## Setting the bulk modulus of Sc2InN3 (Pmmm) through the share of Sc replaced by Y

At which share of Sc replaced by Y does the bulk modulus of Sc2InN3 (Pmmm) reach 184 GPa, within 1 GPa? Answered by PBEsol calculations in VASP. Choice of setting is restricted to 25, 50, 75 and 100 %.

First run at 100 %: 168 GPa. Since the first run already sat at an end of the range and came out too low, the search can only move the other way. 75 % gives 173 GPa. A straight line through the last two runs reaches the target near 20 %. The nearest available setting is 25 %, which gives 192 GPa. By a linear estimate the target lies at about 46 %. Next run at 50 %, the nearest setting: 183 GPa. The target of 184 GPa is met within tolerance, so the search stops here.